### A target surface energy among films that contain copper

We have 14 films that contain copper and want the one whose surface energy is 1.12 J/m², give or take 0.02 J/m². Using EAM in LAMMPS 22 Jul 2025, we compute the surface energy candidate by candidate.

Here is the mean nearest-neighbour distance for each candidate, taken from earlier calculations.

| candidate | crystal structure | film | mean nearest-neighbour distance (Å) |
|---|---|---|---|
| Ti2AlCu(001) | P2_1/m | 15.0 Å | 2.6566 |
| Cu9Au2Pt(0001) | P-3m1 | 19.2 Å | 2.5888 |
| Cu5Au2(100) | C2/m | 4.4 Å | 2.4756 |
| Cu6Ag(001) | C2/m | 5.7 Å | 2.5452 |
| Al4Cu3(100) | C2/m | 13.0 Å | 2.5523 |
| TiAl4Cu(010) | Amm2 | 7.9 Å | 2.7481 |
| Al4Cu(110) | I4/mmm | 4.0 Å | 2.6199 |
| NiCu3(111) | Cu3Au type | 6.1 Å | 2.5212 |
| Al2CuAg(11-20) | P-6m2 | 4.3 Å | 2.6361 |
| CoCuAg2(100) | Ama2 | 6.5 Å | 2.6071 |
| Cu3Pt2(10-11) | R-3m | 6.9 Å | 2.5223 |
| AlNiCu(11-20) | P3m1 | 5.4 Å | 2.5025 |
| Al2CuAg2(001) | Immm | 13.6 Å | 2.7196 |
| Al3Cu4(11-20) | R-3m | 6.7 Å | 2.5385 |

Earlier results for films that contain copper show that those with a larger mean nearest-neighbour distance mostly have a lower surface energy. We use this to guide the choice. First up is Cu3Pt2(10-11), with a surface energy of 2.15 J/m². That is too high, so next we take a crystal with a larger mean nearest-neighbour distance: Al2CuAg2(001), whose mean nearest-neighbour distance is 2.7196 Å. It gives 1.25 J/m². A linear estimate from the last two results points to a mean nearest-neighbour distance of roughly 2.7481 Å. The closest remaining candidate is TiAl4Cu(010), at 2.7481 Å, which gives 1.12 J/m². This crystal meets the target, and we stop after three runs.